Question: which of 10 crystals that contain arsenic reaches a longitudinal speed of sound of 5.3 km/s, within 0.1 km/s? I answer it one calculation at a time, with PBEsol in Quantum ESPRESSO. From previous calculations, the candidates have the following mean nearest-neighbour distances:

| candidate | structure | mean nearest-neighbour distance (Å) |
|---|---|---|
| HfIrAs | half-Heusler | 2.6333 |
| Ga4SbAs2P | P-42m | 2.4395 |
| Al2AsP | P3m1 | 2.3938 |
| B3AsN2 | I-4m2 | 1.6979 |
| Ca4SbAsO | I4mm | 2.5981 |
| SrCd2As2 | P-3m1 | 2.7980 |
| SrCa2AsBr3 | P4/mmm | 2.9713 |
| La2SbAs | P4/mmm | 3.1450 |
| AlAs | wurtzite | 2.4567 |
| SrZn2As2 | P-3m1 | 2.6363 |

For crystals that contain arsenic, I know from earlier results that the longitudinal speed of sound is mostly lower when the mean nearest-neighbour distance is larger. I pick candidates accordingly.

1. First candidate: SrCd2As2. Result: 3.9 km/s.
2. Too low a result was obtained, and the next candidate, Ca4SbAsO, was picked for its smaller mean nearest-neighbour distance of 2.5981 Å. Its result is 5.3 km/s.

That is the crystal sought. I needed two runs to find it.